Problem: among 10 sheets that contain sulfur, find one with an electron affinity within 0.07 eV of 3.83 eV. Method: r2SCAN+D3(BJ), in GPAW, calculating one candidate after another. The crystal structures used here had been relaxed beforehand with PBE+D3(BJ).

The table below lists the band gap for each candidate, taken from earlier calculations.

```
candidate,form,band gap (eV)
In2S3,single layer,1.40
InS,"turned 180°, S over a hollow",1.73
GaS,"turned 180°, S over a hollow",2.40
CaBiS2F,single layer,0.96
GeSnSe2S2,2 layers,0.45
GeSnS4,single layer,1.22
As2S3,2 layers,2.20
SnS2,single layer,1.90
Sb2S3,single layer,0.97
Al2SeS,single layer,2.40
```

Earlier calculations on sheets that contain sulfur show that the electron affinity mostly decreases as the band gap increases. This rule, which we apply only to sheets that contain sulfur, guides the choice.

The first candidate is GeSnSe2S2, and its electron affinity comes out as 5.58 eV. Since the value is too high, we look for a larger band gap. SnS2, at 1.90 eV, gives 5.18 eV. Too high. We therefore choose GaS, whose band gap is larger (2.40 eV), and find 3.83 eV. The result fits the target of 3.83 eV, so this is the crystal we wanted. In all, the search took three runs.